Which of these 8 crystals that contain indium has a volume per atom of 26.84 Å³, to within 0.20 Å³? We work through them one at a time with r2SCAN in the unnamed code. Below is the mean atomic mass of each candidate, known before the search starts.

| candidate | mean atomic mass (u) |
|---|---|
| In3BiSb2 (P3m1) | 132.8 |
| In2BAs3 (P3m1) | 77.5 |
| InAs (I-4m2) | 94.9 |
| GaIn3P4 (P-43m) | 67.3 |
| GaIn3P4 (Amm2) | 67.3 |
| InP (P6/mmm) | 72.9 |
| In2Sb (P4/nmm) | 117.1 |
| Ga3InAs4 (Pmm2) | 78.0 |

To pick candidates we lean on earlier results for crystals that contain indium: those with a higher mean atomic mass mostly have a larger volume per atom. First up is In3BiSb2, with a result of 36.35 Å³. Too high. The next candidate is In2BAs3, with a lower mean atomic mass of 77.5 u, and it gives 23.57 Å³. A straight line through the last two results puts the target at a mean atomic mass of about 91.6 u. Of the candidates left, InAs comes nearest (94.9 u), and it gives 28.52 Å³. That is too high, so next we take a crystal with a lower mean atomic mass: Ga3InAs4, whose mean atomic mass is 78.0 u. It gives 24.10 Å³. Closing this search with no result. The mean atomic mass we need lies between 78.0 u and 94.9 u, judging from the results and from the rule we used to choose candidates. There is no candidate left untried in that range. Our best result was 28.52 Å³, obtained for InAs.